**Exercise: the mean nearest-neighbour distance of TiW (Cmmm) as a function of the biaxial strain in the (001) plane**

Suppose we need TiW (Cmmm) with a mean nearest-neighbour distance of 2.7010 Å, within 0.0060 Å. Which biaxial strain in the (001) plane achieves this? Calculations with PBE in CP2K will tell. Calculations are available only at the following settings: -3, -2, -1 and 0 %.

To start, we try 0 %, which gives 2.7498 Å. Physics tells us that stretching a crystal usually moves its atoms apart. With the current value too high, the search moves to -2 %, which gives 2.7113 Å. Next, a straight line through the two latest points suggests about -2.5 %. The nearest available choice, -3 %, yields 2.6836 Å. Both neighbours, -3 % and -2 %, miss the target of 2.7010 Å, although it lies between their results. The nearer is -2 %, with 2.7113 Å. By linear interpolation, the target would be met at about -2.4 %.